### Finding a wanted Young's modulus among crystals that contain indium

Using PBE in VASP, the Young's modulus is calculated for candidates from a set of 13 crystals that contain indium, one after another, until one reaches 208 GPa within 7 GPa.

The table below lists the mean nearest-neighbour distance of each candidate, taken from earlier calculations.

| candidate | mean nearest-neighbour distance (Å) |
|---|---|
| Ga2InN3 (Imm2) | 2.00 |
| AlIn2SbAs2 (I-4m2) | 2.64 |
| In2SbAs (P3m1) | 2.73 |
| InTlTe2 (I4/mcm) | 3.06 |
| GaIn2P3 (I-4m2) | 2.49 |
| AlIn2As2P (Cm) | 2.49 |
| NaSrIn3P4 (P-43m) | 2.68 |
| AlInCu2O4 (P2/m) | 1.91 |
| Sc6In2CN (Fm-3m) | 2.44 |
| AlInO3 (R3m) | 1.96 |
| InAlSb2 (P-4m2) | 2.75 |
| Ga3In3AsP5 (P3m1) | 2.46 |
| GaInSb2 (P3m1) | 2.74 |

For crystals that contain indium, earlier results show a general trend: where the mean nearest-neighbour distance is larger, the Young's modulus is mostly lower. This trend guides the choice.

Starting with GaInSb2, the search obtains a Young's modulus of 56 GPa.

This is too low, so the next candidate should have a smaller mean nearest-neighbour distance: AlInO3, with 1.96 Å. It gives 224 GPa.

The last two results, joined by a straight line, indicate a mean nearest-neighbour distance of about 2.03 Å. The next candidate is therefore Ga2InN3, whose mean nearest-neighbour distance of 2.00 Å is closest, and the calculation gives 207 GPa.

This is close enough to the target of 208 GPa, and the search among the crystals ends here.